This page records a search for the biaxial strain in the (001) plane that brings the in-plane stress of HfSiO4 (I4_1/amd) to 9.88 GPa (tolerance 1.00 GPa), using PBEsol in the unnamed plane-wave code. I have -3, -1.5, +1.5 and +3 % to choose from when setting up runs, and nothing in between.

At -3 % the result is -13.83 GPa.

The result so far is too low. Since more stretching needs more tensile stress, I moved to -1.5 %, which gives -6.50 GPa.

Drawing a straight line through the last two results puts the target near +1.9 %. So next is +1.5 %, giving 5.57 GPa.

By a straight line through the two latest results the target lies at about +2.6 %. At +3 %, the closest available, I get 10.16 GPa.

This lies within the tolerance, which ends the search after four runs.